Choosing the biaxial strain in its plane for a target minimum direct gap in WMoSe4 (single layer)

Our goal here: a minimum direct gap of 1.129 eV for WMoSe4 (single layer), within 0.020 eV, by choosing the right biaxial strain in its plane. All runs are done with PBE in GPAW. Runs can only be done at the following settings: 0, +1, +2 and +4 %.

The first setting is +1 %, which gives 1.375 eV. We are above the target and do not yet know which way to go, so we also run at +2 %. That gives 1.287 eV. Drawing a straight line through the last two results, the target lies near +3.8 %. The nearest available setting, +4 %, gives 1.123 eV. The result lies within the tolerance, which completes the search.